This workflow searches for the pressure that brings the density of TaS2 (CdI2 type) to 7.7 g/cm³ (tolerance 0.1 g/cm³). Each run is an LDA calculation in SIESTA. Runs are possible at 0, 2, 4 and 8 GPa and at no other setting.

Starting at 2 GPa gives a value of 7.9 g/cm³.

At this point the result is too high. It is known that pressure raises the density, so the search moves to 0 GPa, obtaining 7.7 g/cm³. This lies within the tolerance, so the search ends.